**Biaxial strain in the (0001) plane needed for GeO2 (P3_221) to reach a target band gap**

The task was to find the biaxial strain in the (0001) plane at which the band gap of GeO2 (P3_221) reached 5.259 eV, within 0.005 eV. This was determined with HSE06@PBE calculations in GPAW. The crystal structures had been relaxed with PBEsol beforehand. Only the settings 0, +1, +2 and +3 % were available for runs.

A first calculation at 0 % returned 5.290 eV.

Since the first run was already at the limit of the range and gave too high a value, the remaining settings all lay in one direction. +1 % was selected next. Result: 5.259 eV. The result met the target of 5.259 eV within the tolerance, so no further runs were made.